I looked for a crystal among 10 films that contain magnesium whose surface energy is 0.397 J/m² to within 0.040 J/m², computing one at a time with r2SCAN in VASP.

Earlier calculations give the mean nearest-neighbour distance of each candidate:

\begin{tabular}{lrrr}
\hline
candidate & crystal structure & film & mean nearest-neighbour distance (Å) \\
\hline
Mg3SnPb2Se6(010) & C2/m & 18.5 Å & 2.7435 \\
MgZnO2(010) & Pmc2\_1 & 16.8 Å & 1.9415 \\
MgZn2CdS4(010) & Cm & 5.9 Å & 2.3272 \\
Mg2Pb(10-10) & CdI2 type & 14.7 Å & 3.0860 \\
MgZn2O3(010) & Imm2 & 4.8 Å & 1.8828 \\
MgTiO3(001) & C2/m & 6.4 Å & 1.9081 \\
MgAg3(111) & Cu3Au type & 7.1 Å & 2.9057 \\
MgTe(110) & zinc blende & 11.5 Å & 2.7511 \\
MgCd2S3(010) & Imm2 & 18.4 Å & 2.4664 \\
MgSiN2(11-20) & R-3m & 7.1 Å & 1.8882 \\
\hline
\end{tabular}

For films that contain magnesium, previous calculations show mean nearest-neighbour distance and surface energy mostly moving in opposite directions: a larger mean nearest-neighbour distance, a lower surface energy. The choice follows from that.

Starting with Mg3SnPb2Se6(010): 0.470 J/m². Since the value is too high, the next candidate is MgTe(110), whose mean nearest-neighbour distance is larger (2.7511 Å). Result: 0.388 J/m². It matches 0.397 J/m², which ends the search after two runs.